The task is to find, among 11 crystals that contain zirconium, one with a mean nearest-neighbour distance of 2.481 Å to within 0.020 Å. Candidates are calculated one by one with PET-OMat-S in UPET. The known mean atomic masses of the candidates are as follows.

| candidate | mean atomic mass (u) |
|---|---|
| ZrAl2W3C2 (P3m1) | 90.1 |
| Zr2InCoNi (Cmmm) | 83.0 |
| ZrWMoC2 (R3m) | 79.0 |
| Zr4Mo2BN (P-3m1) | 72.7 |
| Sr3Zr2HfO9 (P4/mmm) | 51.2 |
| KLaZrTiO6 (P2/m) | 41.3 |
| ZrMnCu2 (P4mm) | 68.3 |
| ZrVSiN (R3m) | 46.1 |
| ZrTiO4 (Pc) | 33.8 |
| ZrTi2N3 (P-3m1) | 38.2 |
| ZrMn6Al3As3 (P-6m2) | 55.9 |

For crystals that contain zirconium, earlier calculations indicate that the mean nearest-neighbour distance is mostly larger where the mean atomic mass is higher. The selection of candidates follows this trend.

ZrVSiN is taken first. Its mean nearest-neighbour distance is 2.238 Å. The value lies below the target, so Zr4Mo2BN, whose mean atomic mass of 72.7 u is higher, is calculated next, giving 2.481 Å. As the value meets the target of 2.481 Å within the tolerance, the search ends with this crystal.